Among 10 films that contain aluminium, a crystal with a band gap of 3.9 eV within 0.1 eV is sought. The candidates are calculated one after another with PBEsol in the unnamed code. For each candidate, the mean nearest-neighbour distance obtained in earlier calculations is given in the table below.

```
candidate              crystal structure                     film  mean nearest-neighbour distance (Å)
Al2In2P3N(11-20)                    P3m1                    3.8 Å                               2.2070
AlCu(100)                              –   9 Å, Al at the surface                               2.4521
AlPd(110)                              –  10 Å, Al at the surface                               2.5170
TaAlO4(001)                         C2/m                   12.3 Å                               1.8647
Al2Ga2In2As3P3(10-10)                  –    7 Å, P at the surface                               2.3950
TaAl3(100)                        I4/mmm                   11.5 Å                               2.6934
Al4In8Cu3Ag3(100)                      –  10 Å, Al at the surface                               2.6432
AlGaIn3As5(010)                       Cm                    4.2 Å                               2.4661
AlGa2In3As3P3(010)                    Cm                   18.3 Å                               2.4447
NbAl2Ni(100)                       I-4m2                    3.8 Å                               2.5130
```

Earlier results for films that contain aluminium show that those with a larger mean nearest-neighbour distance mostly have a smaller band gap. This trend was used to guide the choice of candidates.

The first candidate is NbAl2Ni(100), for which a band gap of 0.0 eV is obtained. This result is too low, so a crystal with a smaller mean nearest-neighbour distance is taken next: TaAlO4(001), with a mean nearest-neighbour distance of 1.8647 Å. It gives 3.9 eV. The target of 3.9 eV is reached within the tolerance, and the search was completed after two runs with this crystal.